We seek the pressure at which LaAlO3 (R-3c) has a minimum direct gap of 3.946 eV, to within 0.004 eV, and determine it with LDA (VWN) calculations in FLEUR. Before these calculations were made, the structures were relaxed with PBEsol, a different method. Calculations are available only at the following settings: 0, 2, 4 and 8 GPa.

The search starts at 4 GPa, where the calculation gives 3.935 eV. This is too low, and a single run does not tell us in which direction to move, so a second run is made at 2 GPa. It gives 3.955 eV. Here the search finds no suitable setting. The target of 3.946 eV falls between the results for 2 GPa and 4 GPa, yet both miss it by more than the tolerance. The best available choice is 2 GPa, with 3.955 eV. Linear interpolation between the two results suggests the target would be met at about 2.9 GPa.